### Search over pressure for a target lattice parameter c of BaSc2SnO6 (R32)

The question was at which pressure the lattice parameter c of BaSc2SnO6 (R32) reached 14.1417 Å, within 0.0400 Å. I answered it with calculations using rigid-ion Morse in LAMMPS. Runs were possible at 0, 4, 8, 12 and 16 GPa and at no other settings.

The starting point was 12 GPa, and the run there gave 13.7475 Å. With the result too low, I used the fact that pressure usually shortens the lattice parameters to pick the side of the next step. 8 GPa gave 13.8979 Å.

Drawing a straight line through the last two results put the target at roughly 1.5 GPa, so I ran the closest available setting, 0 GPa. It gave 14.2608 Å. The last two runs, joined by a straight line, pointed to about 2.6 GPa. The closest setting I could use was 4 GPa, and it gave 14.0659 Å. No setting hit the target. The results for 0 GPa and 4 GPa, which are neighbours among the available settings, bracketed 14.1417 Å, but neither was within the tolerance. The closest was 4 GPa at 14.0659 Å, and a straight line between the two results reaches the target at about 2.4 GPa.

The table below lists every run from above, in the order it was made.

\begin{tabular}{lr}
\hline
pressure (GPa) & c (Å) \\
\hline
12 & 13.7475 \\
8 & 13.8979 \\
0 & 14.2608 \\
4 & 14.0659 \\
\hline
\end{tabular}